## Finding the biaxial strain in the (10-10) plane that gives SiC (P3m1) the mean nearest-neighbour distance we want

This example shows how to search for the biaxial strain in the (10-10) plane that brings the mean nearest-neighbour distance of SiC (P3m1) to 1.8718 Å, within 0.0007 Å. Each run is a Vashishta calculation in LAMMPS. Each calculation has to use one of the settings listed here: -1, 0, +1 and +2 %.

A first run at 0 % returns 1.8830 Å.

With the value currently too high, we can use the fact that stretching a crystal usually moves its atoms apart. This points us to -1 %, which gives 1.8722 Å.

That is close enough to the target of 1.8718 Å, and we can stop.